Among 11 crystals that contain aluminium, we seek a crystal whose band gap equals 5.1 eV to within 0.2 eV. Candidates are calculated one after the other with vdW-DF, using SIESTA. The volume per atom of each candidate is known from earlier calculations and is listed in the following table.

<table>
<tr><th>candidate</th><th>structure</th><th>volume per atom (Å³)</th></tr>
<tr><td>CaLiAlF6</td><td>P312</td><td>12.464</td></tr>
<tr><td>Al2O3</td><td>R-3c</td><td>8.956</td></tr>
<tr><td>AlCuO2</td><td>P6_3/mmc</td><td>10.614</td></tr>
<tr><td>Al2PN</td><td>P3m1</td><td>15.807</td></tr>
<tr><td>VAlO3</td><td>cubic perovskite</td><td>9.818</td></tr>
<tr><td>GaAlN2</td><td>P-4m2</td><td>11.543</td></tr>
<tr><td>NbAl3Ni2</td><td>P4/mmm</td><td>14.159</td></tr>
<tr><td>AlGaIn2N4</td><td>Fmm2</td><td>14.065</td></tr>
<tr><td>ScAl3O6</td><td>R3</td><td>9.725</td></tr>
<tr><td>YSc3AlN5</td><td>Cm</td><td>11.998</td></tr>
<tr><td>Sc3AlInN5</td><td>Cm</td><td>11.633</td></tr>
</table>

The selection relies on a trend found earlier for crystals that contain aluminium: a larger volume per atom mostly accompanies a smaller band gap.

1. The search begins with VAlO3. Its band gap is 0.0 eV.
2. The value lies below the target. Choosing a smaller volume per atom, the next candidate is Al2O3 at 8.956 Å³, giving 5.9 eV.
3. Joining the two most recent results by a straight line indicates a volume per atom of about 9.073 Å³. Among those left, ScAl3O6 (9.725 Å³) lies nearest and gives 5.0 eV.

At 5.0 eV, the value for ScAl3O6 lies within the tolerance, which concludes the search after three runs.